At which pressure does the mean nearest-neighbour distance of ZrSnS2 (R-3m) reach 2.713 Å, within 0.001 Å? Calculations with PBEsol in VASP are used to find it. Runs are possible at 0, 0.5, 1 and 2 GPa only.

Starting at 0 GPa gives 2.726 Å.

The search moves to 1 GPa, because the value is too high and pressure usually brings the atoms closer together. At 1 GPa the result is 2.713 Å. This is within the tolerance, and the search ends after two runs.